Among 14 films with (11-20) faces that contain nitrogen, the task is to identify a crystal whose minimum direct gap equals 4.34 eV within 0.09 eV. Each candidate in turn is calculated with PBE in VASP.

For each candidate, the mean nearest-neighbour distance is already known from earlier calculations. These values are listed below.

| candidate | crystal structure | film | mean nearest-neighbour distance (Å) |
|---|---|---|---|
| BN(11-20) | wurtzite | 11.5 Å | 1.5231 |
| AlN(11-20) | – | 8 Å, Al at the surface | 1.8482 |
| ZnSiN2(11-20) | R-3m | 8.5 Å | 1.8541 |
| AlBPN(11-20) | P3m1 | 6.3 Å | 1.6988 |
| AlGaAsN(11-20) | R3m | 5.4 Å | 2.0200 |
| AlBN2(11-20) | P3m1 | 7.2 Å | 1.5966 |
| MgSiN2(11-20) | P3m1 | 4.7 Å | 1.7742 |
| InBPN(11-20) | R3m | 6.8 Å | 1.7612 |
| ScGaN2(11-20) | P3m1 | 10.2 Å | 1.9655 |
| AlGaPN(11-20) | P3m1 | 7.1 Å | 1.9828 |
| GaAlN2(11-20) | R3m | 7.9 Å | 1.8697 |
| CdSiN2(11-20) | R3m | 7.9 Å | 1.8329 |
| MgSnN2(11-20) | P3m1 | 8.6 Å | 2.0335 |
| Al3B3PN5(11-20) | – | 9 Å, P at the surface | 1.6385 |

For films with (11-20) faces that contain nitrogen, it is known from earlier results that the mean nearest-neighbour distance and the minimum direct gap mostly move in opposite directions: those with a larger mean nearest-neighbour distance tend to have a smaller minimum direct gap. This served as a guide in choosing. For AlBPN(11-20), the first candidate, the minimum direct gap is 1.90 eV. This is too low, so a crystal with a smaller mean nearest-neighbour distance is tried next: BN(11-20), whose mean nearest-neighbour distance is 1.5231 Å. It gives 4.29 eV. The result agrees with the target of 4.34 eV within the tolerance, and the search among the crystals ends here.